Using LDA in Elk, we calculate the band gap of 11 crystals of space group C2/m one at a time until we find one that reaches 1.89 eV within 0.10 eV. Before these calculations were made, the crystal structures had been relaxed with a different method, PBE+D3(BJ).

To steer the search we use the mean atomic mass, which is already known for every candidate, as shown in the table below.

| candidate | mean atomic mass (u) |
|---|---|
| ZnCdCl4 | 53.27 |
| SnSeS | 76.58 |
| VCl2 | 40.61 |
| GeSeS | 61.22 |
| InS | 73.44 |
| AlCl3 | 33.33 |
| LiAsI4 | 98.24 |
| Te | 127.60 |
| MgCdCl4 | 46.42 |
| InTe | 121.21 |
| LiAsBr4 | 66.91 |

Within crystals of space group C2/m, earlier results show that a smaller band gap is mostly found together with a higher mean atomic mass, and we let this guide the choice.

1. The search opens with Te, whose calculated band gap is 0.00 eV.
2. To raise the result, a candidate with a lower mean atomic mass is selected: LiAsI4 (98.24 u), giving 1.27 eV.
3. If we draw a straight line through the last two results, the target falls at a mean atomic mass of roughly 83.91 u. The closest remaining candidate is SnSeS, at 76.58 u, which yields 0.55 eV.
4. The rule of thumb fails for SnSeS, whose result lies further from the target, and this reminds us that the mean atomic mass is not the only influence. We carry on with the search. Since the value is too low, the search turns to a lower mean atomic mass, choosing ZnCdCl4 (53.27 u). It gives 3.33 eV.
5. A linear estimate from the last two results places the target near a mean atomic mass of 65.34 u. Among those left, LiAsBr4 comes closest with 66.91 u, and the calculation gives 1.84 eV.

Since this is within the tolerance of the target, this crystal is the one we were looking for.